For ScInN2 (P4/mmm), which share of In replaced by Ga gives a density of 5.48 g/cm³? A result within 0.04 g/cm³ counts. We find out with MACE-MPA-0 in MACE. Only a fixed set of settings can be run: 0, 33.3, 66.7 and 100 %.

At 33.3 %, the first run gives 6.10 g/cm³.

The result is too high. To see which way to go, we need a second run. At 100 % we get 5.48 g/cm³. Good, that is within the tolerance. No more runs are needed.